### Point defects in crystals that contain tin: screening for a target change in volume per atom

This entry records a search among 14 point defects in crystals that contain tin for one with a change in volume per atom of -0.93 %, to within 0.10 %. Candidates are calculated one after another using PBE+D3(BJ) in VASP 6.6.1.

From previous calculations, the following values of the distance to the site's neighbours are known for the candidates.

```
candidate  crystal structure                                                                defect  mean distance to neighbours (Å)
TiSnSeS3                P3m1                                             V-doped, cell of 24 atoms                           2.4762
ZrSnTeSe3               P3m1                                            In-doped, cell of 24 atoms                           2.7454
HfSnS4                  P2/m   Nb-doped, +1.5% biaxial strain in the (100) plane, cell of 24 atoms                           2.4875
ReSnS4                 P-6m2                                            Br-doped, cell of 24 atoms                           2.7393
Hf2SnTe6               P-3m1                                            Bi-doped, cell of 36 atoms                           3.0371
PtSn3S8                 C2/m                                            Cl-doped, cell of 24 atoms                           2.7594
PtSnSeS3                P3m1  Bi-doped, −0.8% biaxial strain in the (0001) plane, cell of 24 atoms                           3.0627
TiSnSe4                P-3m1                                            Zr-doped, cell of 24 atoms                           2.6844
ZnSn2O3               P2_1/m                                            Ga-doped, cell of 24 atoms                           2.0528
HfSnSe3S                P3m1                                            Cl-doped, cell of 24 atoms                           2.7826
Sn2TeSe2S               P3m1    As-doped, −1% biaxial strain in the (0001) plane, cell of 24 atoms                           2.7176
TiSnSe2S2               P3m1                                            Bi-doped, cell of 24 atoms                           2.6956
Sn2TeS3                 P3m1                                             I-doped, cell of 24 atoms                           3.1194
TiPtSnSe6               P3m1                                            As-doped, cell of 36 atoms                           2.6666
```

Among point defects in crystals that contain tin, a larger distance to the site's neighbours has in earlier results mostly gone with a larger change in volume per atom, and the selection is made accordingly. The first calculation, for Bi-doped Hf2SnTe6, yielded 0.35 %. As the value is too high, the search moved to a smaller distance to the site's neighbours, choosing Cl-doped HfSnSe3S (2.7826 Å). The calculation gave 1.49 %. For Cl-doped HfSnSe3S, the result moved in the wrong direction. This shows that the distance to the site's neighbours is not all that matters. The search continues with the remaining candidates. As the value is too high, the search moved to a smaller distance to the site's neighbours, choosing V-doped TiSnSeS3 (2.4762 Å). The calculation gave -0.88 %. This identifies the crystal in question, and no further candidates were examined.